## A wanted effective electron mass within a set of crystals of space group R3m

Which of these 10 crystals of space group R3m has an effective electron mass of 0.192 mₑ, within 0.010 mₑ? We calculate the effective electron mass with WC in SIESTA, one candidate at a time.

From earlier calculations we already know the minimum direct gap of every candidate. These values are collected in the following table.

```
candidate,minimum direct gap (eV)
Mg2ZnCdO4,1.507
ScInN2,1.394
Al3InP4,1.963
Mg3Hg2SeS4,0.337
Mg2TeSe,1.742
RbClO3,4.608
ZnGaTlO4,0.432
Al7Sb2As2P3,0.678
NaAgCl2,2.239
Al2AsP,2.172
```

Among crystals of space group R3m, a larger minimum direct gap has mostly gone with a larger effective electron mass in earlier results. This tells us where to look first.

We begin with Al2AsP, which gives 0.313 mₑ.

Too high. We therefore choose Mg2TeSe, with a smaller minimum direct gap of 1.742 eV, and obtain 0.187 mₑ.

This crystal meets the target of 0.192 mₑ within the tolerance, so it is the one we were looking for. The search took two runs.